The question is which strain along [010] under uniaxial stress gives Zn6TeSe3S2 (Cm) a density of 4.895 g/cm³, allowing 0.004 g/cm³. It is settled by PET-OMat-S calculations in UPET. Calculations are available only at the following settings: -3.6, -2.4, -1.2 and 0 %.

A first calculation at 0 % returns 4.869 g/cm³. So far the result is too low, and stretching a crystal usually lowers its density. The search therefore moves to -1.2 %, which gives 4.895 g/cm³. That result meets the target of 4.895 g/cm³ within the tolerance, so no further runs are needed.